Runs with PBE in the unnamed plane-wave code were carried out on Mg3As2P4 (P-43m) to find the share of Mg replaced by Zn that gives a lattice parameter a of 5.735 Å, within 0.009 Å. For this question, results can be obtained at 0, 33.3, 66.7 and 100 % only.

A first run was made at 66.7 %, giving 5.789 Å.

This value is too high, and from a single run the direction of the correction cannot be told, so a second run was made at 100 %. It gave 5.730 Å. The tolerance is met, so the search is ended here.